Question: at which pressure does the lattice parameter a of Cs4TiSnCl12 (P4/mmm) reach 7.246 Å, within 0.010 Å? Answered with PBEsol calculations in GPAW 26.7.0. Runs are limited to 0, 0.5, 1 and 2 GPa.

Starting at 2 GPa, the result is 6.981 Å.

The last result is too low, and pressure usually shortens the lattice parameters. The next run therefore uses 0.5 GPa and gives 7.159 Å.

From a linear estimate, the target lies at about -0.23 GPa. Running the nearest setting, 0 GPa: 7.247 Å.

That is near enough to 7.246 Å, so the search ends after three runs.